# Search over strain along [100] under uniaxial stress for a target density in NbWMo2Ge8 (Pmmm)

Using CP2K 2026.2 with PBE, runs for NbWMo2Ge8 (Pmmm) at different values of strain along [100] under uniaxial stress are made until the density comes within 0.01 g/cm³ of 9.12 g/cm³. We can run at -1, 0, +1 and +2 %, with nothing in between.

A first run is made at 0 % and gives 9.16 g/cm³. Because stretching a crystal usually lowers its density, a value that is too high means stepping toward +1 %. Result: 9.12 g/cm³. This meets the tolerance. Search finished.